### Biaxial strain in the (100) plane as a means of adjusting the density of TiCo2Ni (P4/mmm)

The question was at which biaxial strain in the (100) plane the density of TiCo2Ni (P4/mmm) comes to 8.481 g/cm³, within 0.010 g/cm³. We answered it with PBEsol calculations in VASP 6.6.1. The calculations are limited to -1.6, -0.8, 0, +0.8 and +1.6 %.

The first run, at 0 %, gave 8.363 g/cm³. So far the result is too low. It is known that stretching a crystal usually lowers its density. The search therefore moves to -1.6 %. There the value is 8.482 g/cm³. This meets the tolerance. In total, the search required two runs.